# On the biaxial strain in the (010) plane required for a given density of ZrCu (Cm)

Calculations with MACE-MPA-0, performed in MACE 0.3.16, are used to determine the biaxial strain in the (010) plane at which ZrCu (Cm) attains a density of 7.408 g/cm³, to within 0.020 g/cm³. The set of settings at which calculations were possible is limited to -3, -1.5, 0, +1.5 and +3 %.

The search begins at 0 %, where the value obtained is 7.225 g/cm³. At this stage the result is too low. It is known that stretching a crystal usually lowers its density, and the search therefore moves to -3 %. This setting gives 7.414 g/cm³. This lies within the tolerance around the target of 7.408 g/cm³, and the search ends after two runs. The runs, when interpolated, suggest that the value would equal 7.408 g/cm³ exactly at about -2.90 %.